Locating a prescribed formation energy within crystals that contain tantalum

Target: a formation energy of -1.214 eV/atom, within 0.100 eV/atom. Candidates: 16 crystals that contain tantalum. Method: r2SCAN in the unnamed code, one candidate per run.

For each candidate, the mean atomic mass is known in advance. The table lists it.

```
candidate    structure  mean atomic mass (u)
HfTa3Si2          Fmm2                   130
ZrTiTa2W2         Pmna                   145
TaZn2N3           C2/m                    59
TaNbO5              P1                    51
Na2Ta2S3O3          R3                    55
Ti2TaBi         P4/mmm                   121
TaWMo2P4          Pmm2                    85
TaPt6Mo          P-6m2                   181
Hf3Ta3Al2C4       P3m1                    98
LiTaS2        P6_3/mmc                    63
MgTa3            Pm-3n                   142
TaO2              Pa-3                    71
HfTa2CN2          P3m1                    97
TaNbV2O10           Pm                    38
TiTaWC3           Imm2                    75
Ta4Al3          P6/mmm                   115
```

For crystals that contain tantalum, earlier results link a higher mean atomic mass to a higher formation energy in most cases. Candidates are chosen with this in mind.

1. Run 1: Hf3Ta3Al2C4, with a formation energy of -0.799 eV/atom.
2. Too high. A crystal with a lower mean atomic mass is chosen, TaWMo2P4 (85 u), and gives -0.700 eV/atom.
3. TaWMo2P4 moved the value away from the target. The mean atomic mass is therefore not the only factor, and the search continues. Since the value is above the target, the search moves to a lower mean atomic mass. LiTaS2, at 63 u, yields -1.220 eV/atom.

This matches -1.214 eV/atom within the tolerance. The search ends here.